### Screening crystals that contain phosphorus for a given band gap

Using HISS in the unnamed code, I calculate the band gap of one candidate at a time, looking among 11 crystals that contain phosphorus for a value of 2.3 eV within 0.1 eV. The crystal structures were relaxed beforehand with r2SCAN. Below, I list the known mean atomic mass of every candidate.

```
candidate     structure  mean atomic mass (u)
In4As3P           P-43m                    89
GaIn4As2P3         Imm2                    77
Al3GaP2N2          P3m1                    30
GaB5P6             P31m                    26
Hf4BiAsP2         P-6m2                   132
AlIn2P3            P3m1                    58
Ga6Sb5P            Pmm2                    88
Al3InP4            Amm2                    40
Al2In2BiP3         Amm2                    73
GaP         zinc blende                    50
WP2                C2/m                    82
```

Within crystals that contain phosphorus, earlier results link a higher mean atomic mass to a smaller band gap in most cases. I let this steer the search.

I start with GaIn4As2P3, which gives 1.3 eV. Too low. I pick Al3InP4, with a lower mean atomic mass of 40 u, and get 2.4 eV. That puts it within the tolerance of the target, so this is the crystal sought, found after two runs.